The task: find the isotropic strain that gives BN (wurtzite) a width of the top valence band of 5.07 eV, within 0.02 eV. We use PBEsol in the unnamed code. The available runs use 0, +0.6, +1.2, +1.8, +2.4 and +3 %, and nothing lies in between.

We start at 0 % and obtain 5.49 eV. The search starts at the end of the available range, but the value there is too high. As a result, every remaining candidate lies on one side, and +0.6 % comes next. It yields 5.39 eV. A linear estimate gives about +2.52 %. Since +2.4 % is the nearest available setting, we run it and get 5.11 eV. The value moves toward the target without reaching it. A run further on, at +3 %, returns 5.02 eV. Between +2.4 % and +3 %, which sit next to each other among the settings, the result crosses 5.07 eV. Neither value lies within the tolerance, so the search ends without a match. +2.4 % gives the nearest result, 5.11 eV. Interpolating linearly, the target falls at about +2.67 %.